SrZn2P2 (P-3m1): adjusting pressure to reach a given minimum direct gap

This entry determines, by r2SCAN calculations in GPAW 26.7.0, the pressure at which SrZn2P2 (P-3m1) attains a minimum direct gap of 1.427 eV within 0.020 eV. The structures used here had been relaxed beforehand with PBEsol, not with the method of the calculations themselves. The available settings are limited to 0, 3, 6 and 12 GPa. No other settings can be run.

A first calculation at 0 GPa yields 1.330 eV. I began at an extreme setting, and the value came out too low. That leaves the settings on a single side, and of these I take 3 GPa next. The result is 1.429 eV. With this value inside the tolerance, the search is complete after two runs.